### Determination of the strain along the line at right angles to a shortest lattice vector under uniaxial stress at which MoS2 (single layer) attains a given band gap

For MoS2 (single layer), the band gap depends on the strain along the line at right angles to a shortest lattice vector under uniaxial stress. The aim is to find the setting that gives 1.581 eV within a tolerance of 0.010 eV, and PBE calculations in GPAW are used for this. It is assumed that runs are possible at -1.6, -0.8, 0, +0.8 and +1.6 % and at no other settings.

The search is begun at -1.6 %, where 1.730 eV is found. A result that is too high was obtained at the extreme setting used first. Hence only the settings on the remaining side need be considered. With -0.8 %, the value 1.697 eV is found. The linear estimate from the last two runs is about +2.01 %. Since +1.6 % is the nearest available setting, it is chosen, and it gives 1.512 eV. A straight line through the last two runs reaches the target at about +0.70 %. The nearest available setting is +0.8 %, which gives 1.582 eV. This value is accepted, as it lies within the tolerance of the target.